We seek the strain along [001] under uniaxial stress that brings the transverse strain of Al2GaB2N5 (Cm) to 0.33 %, within 0.06 %, using PBEsol calculations in VASP. Runs can be made only at -2, -1, +1 and +2 %.

Starting at +1 %: -0.29 %.

The value so far is too low. Since a crystal that is stretched in one direction usually shrinks across it, the next setting is -1 %, on the side this indicates. It gives 0.31 %. The target is 0.33 %, and this result is within the tolerance. Total: two runs.